This search covers 12 crystals with the rutile structure. The target is a lattice parameter a of 4.6882 Å, within 0.0600 Å. LDA calculations in Quantum ESPRESSO 7.5 are run for one candidate at a time.

Each candidate's mean atomic mass is already known. The table below shows these values.

```
candidate  mean atomic mass (u)
SnO2                         50
NbO2                         42
MgF2                         21
SiO2                         20
V2N                          39
RuO2                         44
RuS2                         55
HgH2                         68
CaCl2                        37
RhO2                         45
RuSe2                        86
BeH2                          4
```

Within crystals with the rutile structure, the mean atomic masses and lattice parameters a from earlier results mostly rise together. A higher mean atomic mass thus points to a larger lattice parameter a. This guides which candidate is tried next.

We start with HgH2. The calculation gives 5.0088 Å. The target is lower than this result. A candidate with a lower mean atomic mass is therefore chosen. SnO2, at 50 u, gives 4.7265 Å. This crystal fulfils the target of 4.6882 Å. The search is complete.